The task is to determine the biaxial strain in the (001) plane that brings the Drude plasma energy of TiH2 (fluorite) to 3.16 eV ± 0.01 eV, by calculations with LDA in VASP. No setting other than -4.5, -3, -1.5 and 0 % is available for a run.

A first calculation at −1.5 % yields 3.03 eV.

The value is below the target, but the direction of change is not yet known. At 0 %, a second run gives 3.01 eV.

The last step went the wrong way. The next run is therefore at −4.5 %, on the other side, and gives 3.16 eV.

The target was 3.16 eV. This result is within the tolerance, so no further run is needed.

All runs are collected in the following table, in chronological order.

| strain (%) | Drude plasma energy (eV) |
|---|---|
| −1.5 | 3.03 |
| 0 | 3.01 |
| −4.5 | 3.16 |